Our aim was to locate the thickness of a film with (100) faces at which Zr3Hf2N5 (C2/m) has a mean nearest-neighbour distance of 2.2081 Å, allowing a deviation of 0.0060 Å, and we did this through a series of MACE-MPA-0 calculations in MACE. Our runs are restricted to 4.6, 9.3, 13.9 and 18.5 Å, which means any answer must come from among these points.

At 9.3 Å, the first calculation returned 2.1570 Å. The result lay too low. To learn which way to move, we ran a second calculation at 13.9 Å, giving 2.1881 Å. Since the previous step moved the right way without reaching the target, the next run was placed further on, at 18.5 Å, giving 2.2055 Å. Since this is within the tolerance, the search was complete.